The question is which of 11 crystals that contain boron has a mean nearest-neighbour distance of 2.1496 Å, within 0.0090 Å. The mean nearest-neighbour distance is calculated with PBEsol in VASP 6.6.1, one candidate after the other. Candidates and their known mean atomic mass:

```
candidate  structure  mean atomic mass (u)
VCrB2            P-1                 31.14
Mn4AlInB4       Cmmm                 40.48
Cu2B2Te3S         C2                 70.45
AlWB            Cmcm                 73.88
Cr3TlB4         Pmmm                 50.45
Cd2B2O5          P-1                 36.27
WMoB2          I-4m2                 75.35
In2B5P7          R3m                 35.75
Ga5BP2N4        P3m1                 39.78
ScHfB2        Pmc2_1                 61.27
GaB5P6          P31m                 25.80
```

In earlier results for crystals that contain boron, the mean atomic mass and the mean nearest-neighbour distance mostly rise together. A higher mean atomic mass points to a larger mean nearest-neighbour distance. This guides the search.

We start with AlWB. It gives 2.1599 Å. Above the target, so we move to a lower mean atomic mass. Cu2B2Te3S has 70.45 u and gives 2.1479 Å. This is the crystal the search looked for.